Dependence of the minimum direct gap of Si3Ge (P-4m2) on the biaxial strain in the (100) plane and choice of a working point

We look for the biaxial strain in the (100) plane that brings the minimum direct gap of Si3Ge (P-4m2) to 1.15 eV within 0.02 eV, calculating with HSE06 in VASP. The structures used here had been relaxed beforehand with a different method, PBEsol. The possible settings for a run are limited to 0, +1.2, +2.4 and +3.6 %, so the answer has to be found among these values.

Run 1 is made at 0 %. It gives 1.25 eV. The value obtained at the extreme setting used first is too high. This leaves only the settings on one side to be examined, beginning with +1.2 %, for which the calculation gives 1.15 eV. The deviation from the target is now within the tolerance. The search therefore ends after two runs.